Which of 12 crystals of space group I-4 has a minimum direct gap of 1.807 eV, within 0.100 eV? To find out, the minimum direct gap was calculated for one candidate after another with r2SCAN+D3(BJ) in the unnamed code. Values of the formation energy from earlier calculations are available for all the candidates and are listed in the table.

| candidate | formation energy (eV/atom) |
|---|---|
| Sr2SiGeN4 | -1.0936 |
| LiIn2AgS4 | -0.9113 |
| Zn2SiGeP4 | -0.3409 |
| NbSbS4 | -0.5494 |
| ScNbS4 | -1.3257 |
| CuAg2PS4 | -0.3460 |
| Mg2SiGeN4 | -1.0795 |
| NbInS4 | -0.8448 |
| Zn2SiGeAs4 | -0.2419 |
| Zn2GeSnAs4 | -0.2256 |
| Ca2SiGeN4 | -1.1875 |
| Ba2SiGeN4 | -1.0048 |

Previous results indicate that, for crystals of space group I-4, those with a higher formation energy tend to have a smaller minimum direct gap. I used this to select the candidates. For the first candidate, NbSbS4, the minimum direct gap is 0.717 eV. The value is below the target, so the next candidate has a lower formation energy. This is NbInS4 (-0.8448 eV/atom), which gives 1.559 eV. A linear estimate based on the last two results suggests a formation energy of about -0.9318 eV/atom. Of the remaining crystals, LiIn2AgS4 (-0.9113 eV/atom) lies nearest to this, and its result is 1.780 eV. This is within the tolerance, so this crystal is the one that was being looked for.